Locating the biaxial strain in the (001) plane at which CrCuP2S6 (C2) attains a given density

For CrCuP2S6 (C2), the biaxial strain in the (001) plane is sought at which the density equals 3.265 g/cm³ to within 0.008 g/cm³. The calculations employ rev-vdW-DF2 and were run in VASP 6.6.1. Only the settings -3, -2, -1 and 0 % are open to calculation in the present work.

The initial run was made at -1 % and produced 3.311 g/cm³. It is established that stretching a crystal usually lowers its density. Given that the value so far is too high, the next setting to examine is 0 %, and its result is 3.261 g/cm³. The result is within the tolerance, so no further runs are required. If the runs are interpolated, 3.265 g/cm³ exactly is expected at approximately -0.08 %.